Finding a crystal with a given mean nearest-neighbour distance among crystals that contain sodium

I search 12 crystals that contain sodium for a mean nearest-neighbour distance of 2.74 Å, within 0.03 Å, calculating each candidate in turn with LDA in SIESTA.

Below, each candidate is listed with its mean atomic mass, which I already have.

```
candidate,structure,mean atomic mass (u)
NaLi3H4,Pmmm,5.98
NaBrF,I4/mmm,40.63
Ba2NaBrO6,Fm-3m,47.35
Na2O,rutile,20.66
NaAlSe2,I-42d,51.98
NaHS,R3m,18.69
NaCoO2,R-3m,28.48
NaLi3S2,Pn-3m,17.99
NaAuSe,P6_3/mmc,99.64
NaLiS,P4/nmm,20.66
NaPd,Fd-3m,64.70
NaAuSe,P4/nmm,99.64
```

Earlier results for crystals that contain sodium show that those with a higher mean atomic mass mostly have a larger mean nearest-neighbour distance. I use this to choose the next candidate.

First I calculate NaHS and get 1.76 Å.

Below the target. A crystal with a higher mean atomic mass comes next, NaAuSe (P4/nmm) with 99.64 u, giving 2.76 Å.

This is the crystal I was looking for, so the search ends here.